The question here is which of 8 crystals that contain cadmium has a band gap of 1.66 eV, within 0.10 eV, with the band gap calculated for one candidate at a time at the rSCAN level in GPAW. The crystal structures used here had previously been relaxed with PBEsol.

The following table records the mean atomic mass, already known for every candidate.

| candidate | structure | mean atomic mass (u) |
|---|---|---|
| ZnAl4CdO8 | F-43m | 29.6 |
| CdSnAs2 | R-3m | 95.2 |
| ZnIn4CdO8 | F-43m | 54.6 |
| Rb2CdPbCl6 | P4/mmm | 70.3 |
| AlCd | Fd-3m | 69.7 |
| Cd4TeSe2S | Pmm2 | 95.9 |
| Cd2TeSe | P-6m2 | 107.8 |
| ZnGa4CdO8 | F-43m | 41.8 |

Since earlier results for crystals that contain cadmium show that those with a higher mean atomic mass mostly have a smaller band gap, the mean atomic mass of each candidate offered a guide to where its band gap would lie.

The first candidate is AlCd, whose band gap comes out as 0.00 eV.

As the result falls short of the target, the search turns to a crystal with a lower mean atomic mass, namely ZnGa4CdO8 (41.8 u), and obtains 2.58 eV.

Drawing a straight line through the two most recent results places the target at a mean atomic mass of roughly 51.7 u, which leads to ZnIn4CdO8 (54.6 u) and a result of 1.67 eV.

The crystal thus satisfies the requirement, and the search concluded after three runs.